### Tuning the lattice parameter b of Al3GaSb4 (Pm) by share of Sb replaced by As

The lattice parameter b of Al3GaSb4 (Pm) is to reach 4.1751 Å, within 0.0200 Å, by a suitable choice of share of Sb replaced by As. Calculations with PBEsol in VASP find it. We may compute the crystal at 0, 25, 50, 75 and 100 % and at no other setting.

Run 1, at 25 %, gives 4.2571 Å. Too high. A single run does not tell the direction, so we try 50 % as well and get 4.1751 Å. This lies within the tolerance, so the search ends after two runs.